Maximum atomic spin moment among crystals that contain titanium

The question: which of 10 crystals that contain titanium has a maximum atomic spin moment of 0.482 μB, within 0.080 μB? The maximum atomic spin moment is calculated with SCAN in VASP, for one candidate at a time.

The table shows the mean nearest-neighbour distance for every candidate, taken from earlier calculations.

| candidate | mean nearest-neighbour distance (Å) |
|---|---|
| Ti2MnOs (Heusler) | 2.6150 |
| TiCo (CsCl type) | 2.5821 |
| TiVP2 (Imm2) | 2.4158 |
| LaTiAl2O6 (P-3m1) | 1.9214 |
| Ti3VN4 (Pm-3m) | 2.1132 |
| TiAl (WC type) | 2.8323 |
| SrEuTi2O6 (Fm-3m) | 2.1139 |
| HfTiCrN3 (I4mm) | 2.0614 |
| Sr2TiRuO6 (I4/m) | 2.0972 |
| TiGa2 (P6/mmm) | 2.5980 |

Earlier results for crystals that contain titanium show a pattern. Those with a larger mean nearest-neighbour distance mostly have a smaller maximum atomic spin moment. This guides our choice.

The first candidate is TiVP2. Its maximum atomic spin moment comes out at 0.626 μB. A larger mean nearest-neighbour distance should bring the value down. So we try TiCo, at 2.5821 Å. The result is 1.391 μB. This goes the wrong way. TiCo breaks the rule of thumb, which shows that the mean nearest-neighbour distance alone does not decide. The search continues. A larger mean nearest-neighbour distance should bring the value down. So we try TiAl, at 2.8323 Å. The result is 0.530 μB. So this crystal is the one sought. We stop here.